At which strain along [0001] under uniaxial stress does the volume per atom of MnFeTe2 (P-3m1) reach 19.769 Å³, within 0.005 Å³? We answer this with CHGNet 0.3.0 calculations in the chgnet package. Only the settings -1, -0.5, 0, +0.5 and +1 % are available, so the search is limited to these values.

The first run, at 0 %, gives 19.746 Å³.

The value so far is too low. Since stretching a crystal usually gives it more volume, we move to +1 %, which gives 19.796 Å³.

Following a straight line through the two latest results, the target should lie near +0.46 %. The run at +0.5 %, the nearest setting, gives 19.766 Å³.

This is within the tolerance, so the search ends here.